# Search among films with (111) faces for a given ionisation energy

Target for this search: an ionisation energy of 4.85 eV, within 0.10 eV, among 13 films with (111) faces. The candidates are calculated one by one with r2SCAN in GPAW. Structural relaxation was carried out separately, with PBEsol, before the present calculations.

The band gap of each candidate is known from earlier calculations and is listed below.

| candidate | crystal structure | film | band gap (eV) |
|---|---|---|---|
| Si4Br(111) | – | 13 Å, H-capped, Br at the surface | 1.02 |
| Li8Ag2O5(111) | – | 13 Å, Ag at the surface | 0.27 |
| Mg2Sn(111) | antifluorite | 15.6 Å | 0.52 |
| Li2O(111) | antifluorite | 15.9 Å | 3.44 |
| Si(111) | diamond | 12.6 Å, H-capped | 1.18 |
| Si4Cl(111) | – | 13 Å, H-capped, Cl at the surface | 1.06 |
| LaB6(111) | Pm-3m | 4.8 Å | 0.34 |
| Si4F(111) | – | 13 Å, H-capped, F at the surface | 1.02 |
| Si4H(111) | – | 13 Å, H-capped, H at the surface | 1.18 |
| Cs2HfCl6(111) | Fm-3m | 11.9 Å | 4.75 |
| Li3As(111) | Cu3Au type | 4.5 Å | 0.20 |
| PbF2(111) | fluorite | 6.8 Å | 4.85 |
| Ge(111) | diamond | 9.9 Å, H-capped | 0.77 |

The choice is guided by a trend seen in earlier results for films with (111) faces: where the band gap is larger, the ionisation energy is mostly higher as well.

First, Cs2HfCl6(111) was calculated, giving 7.18 eV.

As the value is too high, the search moved to a smaller band gap, choosing Si(111) (1.18 eV). The calculation gave 4.91 eV.

The result matches the target of 4.85 eV, so this is the crystal that was looked for. The search took two runs.